Finding the share of Ti replaced by Zr that gives TiO (P-62m) a chosen lattice parameter c

At which share of Ti replaced by Zr does the lattice parameter c of TiO (P-62m) reach 2.87 Å, within 0.02 Å? This section answers the question with HSE06 calculations in the unnamed plane-wave code. The set of allowed settings is limited to 0, 16.7, 50, 83.3 and 100 %.

As a starting point, we take 83.3 %. The result is 3.13 Å.

The value is above the target. With only one run, the direction is not yet known, so we try 50 % next, which gives 3.04 Å.

We are closer now, but not yet there. Going further in the same direction, to 16.7 %, yields 2.91 Å.

A linear estimate from the last two runs puts the target near 6 %. The nearest setting we can use is 0 %. It gives 2.87 Å.

This is within the tolerance, so the search ends after four runs.